The transverse strain of Ba2HfTiO6 (Amm2) should reach 0.376 % within 0.050 %. The strain along [001] under uniaxial stress is varied to find the point. Method: PBE, program: GPAW 26.7.0. Calculations can be done for -2.4, -1.2, +1.2 and +2.4 % and for no other settings.

At +1.2 %, the first calculation gives −0.225 %.

A crystal that is stretched in one direction usually shrinks across it. The value so far is too low. So −1.2 % is tried next. It gives 0.238 %.

A straight line through the last two runs reaches the target at about −1.9 %. The nearest available setting is −2.4 %. It gives 0.491 %.

The search ends without a match. Settings −2.4 % and −1.2 % bracket the target of 0.376 %. Neither is close enough. −2.4 % comes closest, with 0.491 %. Interpolating between the two gives about −1.9 %.